Let's find the pressure at which the lattice parameter c of MgBi2O5 (Cmcm) hits 10.72 Å, within 0.02 Å. We use VASP with PBEsol for each run. The list of possible settings is short: 0, 3, 6 and 9 GPa. Nothing outside that list can be run.

First we try 0 GPa. The result is 10.84 Å.

The value so far is too high. We know that pressure usually shortens the lattice parameters, so the next setting should be on the side this points to. That is 3 GPa, and it gives 10.73 Å.

This result is close enough to the target of 10.72 Å, which ends the search.